**Finding the strain along [0001] under uniaxial stress that gives Ti2TaWN4 (P3m1) a desired volume per atom**

The question here is at which strain along [0001] under uniaxial stress the volume per atom of Ti2TaWN4 (P3m1) reaches 10.29 Å³, within 0.01 Å³. Calculations with CHGNet 0.3.0 in the chgnet package are used to answer it. Calculations are available only at the following settings: 0, +0.8, +1.6 and +2.4 %.

The first run, at 0 %, gives 10.23 Å³. The value so far is too low. Since stretching a crystal usually gives it more volume, the next setting to try is +0.8 %, which gives 10.26 Å³.

A linear estimate from the last two points puts the target near +1.60 %, so we run at +1.6 %, the closest setting, and obtain 10.29 Å³. With that, the target is met within the tolerance, and the search ends.